At which biaxial strain in the (001) plane does the density of states near the Fermi level of SrRuO3 (I4/mcm) come to 0.52 states/eV per atom, within 0.01 states/eV per atom? This is answered with PW91 in SIESTA 5.4.2. The geometry of each crystal was relaxed beforehand, using PBEsol. Values can be obtained at 0, +0.75, +1.5 and +2.25 %, but not in between.

The first run, at 0 %, gives 0.49 states/eV per atom.
The opening run used the extreme setting at one end. Its result was too low. So the search moves inward to +1.5 %. This gives 0.58 states/eV per atom.
A straight line through the last two points crosses the target at about +0.50 %. The run at +0.75 %, the nearest setting, gives 0.52 states/eV per atom.
With this, the target is reached. Three runs were needed in total.